This section searches 12 point defects in crystals that contain antimony for a change in volume per atom of -1.33 % within 0.20 %, calculating one candidate after another with PBEsol in VASP 6.6.1. Earlier calculations give the following values of distance to the site's neighbours for the candidates.

```
candidate    crystal structure                                                                defect  mean distance to neighbours (Å)
Ga4InSb5                   R3m                                            Zn-doped, cell of 30 atoms                           2.6169
AlGa2InSb4                Pmm2                                            Ge-doped, cell of 32 atoms                           2.5288
Na2LiSbO4                P-6m2    In-doped, −1% biaxial strain in the (0001) plane, cell of 32 atoms                           2.0687
AlSb                  wurtzite                                            Si-doped, cell of 36 atoms                           2.6453
Sb                        R-3m                      12.5% Pb, −1% biaxial strain in the (0001) plane                           3.1070
Al2Ga2SbAs3               Pmm2                                            Ge-doped, cell of 32 atoms                           2.4403
Al6Sb3As2P                P31m                                            Ga-doped, cell of 36 atoms                           2.5575
FeSb                      Cmcm                                             P-doped, cell of 32 atoms                           2.3428
Al3InSbP3                 Pmm2                                            Sn-doped, cell of 32 atoms                           2.5601
B3Sb2P                    P3m1     S-doped, +1% biaxial strain in the (0001) plane, cell of 24 atoms                           2.0400
ScPdSb                    Imm2  Au-doped, +0.75% biaxial strain in the (110) plane, cell of 24 atoms                           2.7905
Al2SbAs                    R3m                                            Pb-doped, cell of 28 atoms                           2.8455
```

For point defects in crystals that contain antimony, earlier results indicate that the change in volume per atom is mostly larger where the distance to the site's neighbours is larger. The search uses this as a guide.

The first run, on Si-doped AlSb, yields -0.31 %.

The value is above the target, which calls for a smaller distance to the site's neighbours. Ge-doped Al2Ga2SbAs3, at 2.4403 Å, gives -1.44 %.

The tolerance is met, and this crystal is the one looked for. The search took two runs.